Pressure as a control parameter for the minimum direct gap of BAs (zinc blende)

The pressure at which the minimum direct gap of BAs (zinc blende) reaches 3.45 eV, within 0.01 eV, was determined from r2SCAN calculations performed with GPAW. No runs are possible at settings other than 0, 3, 6 and 12 GPa.

A first run at 6 GPa gave 3.50 eV. A second run at 3 GPa was made to determine the direction, since the first value was too high. It yielded 3.47 eV. A linear estimate from the previous two runs suggests 1.0 GPa. Accordingly, 0 GPa was chosen as the nearest available setting, yielding 3.45 eV. With this value, the target is reproduced within the tolerance, and the search was terminated.